Target: an in-plane stress of -0.960 GPa (tolerance 0.200 GPa) for HfPd2Te4Se2 (P3m1), adjusted through the biaxial strain in the (0001) plane. Method: PBE+D3(BJ), GPAW 26.7.0. Within this data set, the setting takes the values -1.6, -0.8, +0.8 and +1.6 % only.

Starting at -1.6 %, the calculation gives -1.839 GPa. The result is too low. The side of the next step is fixed by the fact that more stretching needs more tensile stress, and the run at -0.8 % gave -0.931 GPa. This meets the target within the tolerance, so the search terminates. The setting that would give exactly -0.960 GPa, interpolated between the runs, is about -0.826 %.